### Finding the biaxial strain in the (110) plane that gives GaInCdSe4 (I-4) a chosen volume per atom

We want to find the biaxial strain in the (110) plane at which GaInCdSe4 (I-4) has a volume per atom of 27.111 Å³, within 0.090 Å³. To find it, we use calculations with PBE, carried out in VASP. Calculations are available only at the following settings: -4.5, -3, -1.5 and 0 %.

The first run, at 0 %, gives 28.387 Å³. The value so far is too high. Since stretching a crystal usually gives it more volume, the next setting should lie on the side this indicates, so we try −3 %. It gives 27.172 Å³. This is within the tolerance of the target, so the search ends here.